The goal is a lattice parameter a of 5.719 Å for ZrSnPb2O6 (I4/m), within 0.010 Å. We vary the pressure and calculate each setting with SevenNet-0 in SevenNet 0.13.0. The workflow accepts only 0, 4, 8 and 16 GPa as settings, so the answer has to come from this list.

Starting at 0 GPa, we obtain 5.836 Å. The current value is too high. Physics tells us that pressure usually shortens the lattice parameters. On that basis we pick 4 GPa next and get 5.778 Å. A straight line through the last two runs reaches the target at about 8.1 GPa. The nearest available setting is 8 GPa, which gives 5.723 Å. This meets the target of 5.719 Å within the tolerance, which ends the search after three runs.